Target: a volume per atom of 14.27 Å³ for Ba2CaMoO6 (Fm-3m), to within 0.04 Å³, by varying the share of Ba replaced by Sr. Calculations were done with r2SCAN in VASP. Only 0, 25, 50, 75 and 100 % can be used as settings for the runs.

The first run, at 100 %, gives 14.12 Å³. The opening run used the end setting and fell short. Only one side of the range is left to try, so the next run uses 50 %, giving 14.48 Å³.

The last two points, joined by a straight line, meet the target at about 79 %. We used 75 %, the nearest setting, which gives 14.29 Å³. That is within the tolerance of the target, so the search stops here.